The aim is to find the share of Ge replaced by Hf at which the formation energy of Si3Ge3N8 (Imm2) equals -0.60 eV/atom to within 0.04 eV/atom. Calculations were performed with PET-MAD-S 1.6 in UPET 0.3.1. The computed settings are restricted to 0, 33.3, 66.7 and 100 %.

A first run was made at 66.7 %. It gives -0.96 eV/atom.

Since the result falls short of the target and one run does not indicate the direction, a second calculation was made at 0 %. It yields -0.58 eV/atom.

This value lies within the tolerance of the target, and the search stops here.